Searching films that contain tellurium for a chosen electron affinity

The search is for one of 8 films that contain tellurium with an electron affinity of 3.822 eV, give or take 0.020 eV. Each candidate is calculated in turn with HSE06 in VASP. The atomic positions and cell shapes come from an earlier relaxation with r2SCAN. Previous calculations provide a starting point: the band gap of each candidate, shown here.

| candidate | crystal structure | film | band gap (eV) |
|---|---|---|---|
| Sc2Ge2Te4Se(010) | Cm | 5.8 Å | 2.1 |
| Sn4PbTe4Se(100) | I4/mmm | 8.8 Å | 0.9 |
| CdPb4Te4S(11-20) | R3m | 4.4 Å | 1.9 |
| Cd2HgTe2Se(11-20) | P3m1 | 4.5 Å | 2.4 |
| HgCdTe2(11-20) | R3m | 7.0 Å | 1.7 |
| CdPb4Te5(110) | I4/m | 7.1 Å | 1.5 |
| GaHgSbTe(11-20) | R3m | 8.9 Å | 1.4 |
| Sn3TeSe2(100) | Immm | 8.7 Å | 0.9 |

For films that contain tellurium, earlier results show that band gap and electron affinity tend to move in opposite directions: a larger band gap mostly means a smaller electron affinity. We use this to pick the next candidate. First up is Cd2HgTe2Se(11-20), and its electron affinity is 3.496 eV. That is too low, so the next pick has a smaller band gap: CdPb4Te5(110), at 1.5 eV. It gives 3.237 eV. So CdPb4Te5(110) went the wrong way. The rule of thumb does not always hold, and the band gap is only part of the picture. Since the value falls short, we look for a smaller band gap and choose Sn4PbTe4Se(100), with 0.9 eV. Its result is 3.859 eV. That is too high, so the next pick has a larger band gap: GaHgSbTe(11-20), at 1.4 eV. It gives 3.838 eV. With this result, the search is over: this is the crystal we wanted, found after four runs.